## Setting the volume per atom of InCu6Sn (P4/mmm) by varying the biaxial strain in the (001) plane

We search for the biaxial strain in the (001) plane at which the volume per atom of InCu6Sn (P4/mmm) equals 14.60 Å³ within 0.01 Å³, using PBE in VASP. Runs can only be done at -1, -0.5, 0, +0.5 and +1 %. Nothing in between is available.

The first run, at 0 %, gives 14.53 Å³. We know that stretching a crystal usually gives it more volume. With the value so far too low, the next setting to try is +0.5 %. It gives 14.60 Å³. This lies within the tolerance, and the search ends.